## Searching crystals that contain oxygen for a wanted density

Here we search 14 crystals that contain oxygen for a density of 6.28 g/cm³. The tolerance is 0.10 g/cm³. We calculate one candidate after the other with PBEsol in VASP 6.6.1. The mean atomic mass is already known for every candidate. Here it is:

| candidate | mean atomic mass (u) |
|---|---|
| Ca2CuO3 (Immm) | 31.95 |
| Ag8O3F (P-3m1) | 77.50 |
| La2YScO6 (Amm2) | 50.77 |
| ZrHfGe2O6 (P4mm) | 51.10 |
| Hf3SnO8 (P3m1) | 65.18 |
| La2CuO4 (Cmce) | 57.91 |
| Hf2TiGeO8 (Cm) | 50.46 |
| TaV2PO10 (P4) | 33.84 |
| FeHO2 (C2/c) | 22.21 |
| CaMgC2O6 (R-3) | 18.44 |
| Zr2TiNbO8 (C222) | 37.60 |
| La4B2O5 (C2/m) | 59.75 |
| VAgSeO (Pmm2) | 63.45 |
| Mg2SnO4 (I-42d) | 33.05 |

To choose, we use what earlier results show for crystals that contain oxygen. Those with a higher mean atomic mass mostly have a higher density as well.

First candidate: Ca2CuO3. Its density is 4.32 g/cm³. That is too low. So next we pick a crystal with a higher mean atomic mass: ZrHfGe2O6, at 51.10 u. It gives 6.23 g/cm³. So the search ends here, after two runs. This is the crystal we wanted.